Screening crystals that contain calcium for a target band gap

The question was which of these 11 crystals that contain calcium has a band gap of 0.9 eV, give or take 0.1 eV. I ran the candidates one by one with MS2 in VASP. Here is the formation energy of each candidate from earlier calculations.

```
candidate	formation energy (eV/atom)
CaSe (rock salt)	-2.138
CaP2C (R-3m)	-0.032
Ca3Ag3SbP2 (P-6)	-0.714
CaAs2C (R-3m)	0.271
Ca3Ag3AsP2 (P-6)	-0.768
Ca2SnPBr3 (P4/mmm)	-1.411
CaSn2PbO6 (P4/mmm)	-1.948
CaMg2N2 (P-3m1)	-0.882
CaCd2 (I4/mmm)	-0.240
Ca3GeN (Pm-3m)	-0.738
BaCaZr2O6 (I-42m)	-3.457
```

Earlier results help here. For crystals that contain calcium, those with a higher formation energy mostly show a smaller band gap. So the formation energy guides the search. BaCaZr2O6 came first, with a result of 4.0 eV. Too high. Next was CaMg2N2, with a higher formation energy of -0.882 eV/atom. The result was 2.4 eV. That is too high, so I picked a crystal with a higher formation energy: CaAs2C, at 0.271 eV/atom. It gave 0.7 eV. A linear estimate from the last two results points to a formation energy near 0.135 eV/atom. The closest remaining candidate is CaP2C (-0.032 eV/atom). The result was 0.9 eV. This one fits, so I stopped here.